Goal: find the strain along [100] under uniaxial stress at which the volume per atom of CaSO4 (Cmcm) reaches 12.48 Å³, within 0.01 Å³. Calculated with PBEsol in VASP. The available settings are -1.6, -0.8, 0, +0.8 and +1.6 %. Nothing in between can be run.

Run 1, at 0 %, gives 12.62 Å³. The result is too high. From physics, stretching a crystal usually gives it more volume. So the search goes to -0.8 %. It gives 12.55 Å³.

From a straight line through the last two results: about -1.60 %. Nearest setting, -1.6 %, gives 12.48 Å³. Target met. -1.6 % gives 12.48 Å³. Total: three runs.